The task is to find the strain along [1-100] under uniaxial stress at which Si4SnC5 (R3m) has a band gap of 0.39 eV, within 0.02 eV. Calculations with PBEsol, run in Quantum ESPRESSO, provide the answer. The available runs cover -2.4, -1.6, -0.8 and 0 % and nothing in between.

At 0 %, the first calculation yields 0.66 eV. The search began at one boundary of the settings, where the value proved too high. Moving to the only side left, it tries -1.6 % and finds 0.38 eV. The value meets the target of 0.39 eV within the tolerance. The search is complete after two runs.